The task is to find the pressure at which BaMnSbF (P4/nmm) has a net spin moment per atom of 1.03 μB, within 0.01 μB. The runs use r2SCAN in VASP. All structures come from an earlier relaxation with PBEsol, a different method. Runs can be done only at 0, 1.5, 3 and 4.5 GPa.

Starting at 0 GPa, the result is 1.12 μB. At the outermost setting the value was already too high. The remaining settings therefore all lie on one side, and 1.5 GPa comes next, giving 1.09 μB. From the last two runs, a linear estimate gives about 4.5 GPa. Of the settings available, 4.5 GPa is nearest: 1.03 μB. The search therefore ends here, after three runs, with a result close enough to 1.03 μB.